Among 10 crystals of four elements, I'm looking for one whose shear modulus comes to 22 GPa, within 5 GPa. Method: PET-OMAD-S in UPET 0.3.1, one candidate per run. For each candidate, the mean nearest-neighbour distance from earlier calculations is as follows.

```
candidate   structure  mean nearest-neighbour distance (Å)
AlGaIn2P4        P3m1                                 2.41
WMoSi2Ge2          Cm                                 2.62
ZnSnAsP            Cc                                 2.42
Li2AgAuSn2      P-6m2                                 2.80
Ta2Nb2VN5       P-6m2                                 2.18
Al2Ga2P3N          Cm                                 2.11
Ga6SbAsP4        C222                                 2.40
Zr3Hf2C2N3       Immm                                 2.26
AlGaIn2Sb4         Cm                                 2.70
MgZnSeS          P3m1                                 2.42
```

Earlier results for crystals of four elements show that those with a larger mean nearest-neighbour distance mostly have a lower shear modulus. That guides which candidate to try. I started with Ga6SbAsP4, which gives a shear modulus of 40 GPa. Too high. Going to a larger mean nearest-neighbour distance, I picked ZnSnAsP (2.42 Å), which gives 32 GPa. That's too high, so next is a crystal with a larger mean nearest-neighbour distance: WMoSi2Ge2, at 2.62 Å. It gives 147 GPa. With WMoSi2Ge2, the result moved off target despite its mean nearest-neighbour distance. The search goes on. With the result above the target, the search moved to Li2AgAuSn2, whose mean nearest-neighbour distance is larger at 2.80 Å, and obtained 9 GPa. A linear estimate from the two most recent results suggests a mean nearest-neighbour distance of approximately 2.78 Å. The nearest remaining candidate is AlGaIn2Sb4, with 2.70 Å, which yields 24 GPa. So this crystal is the one, and no further candidates need checking.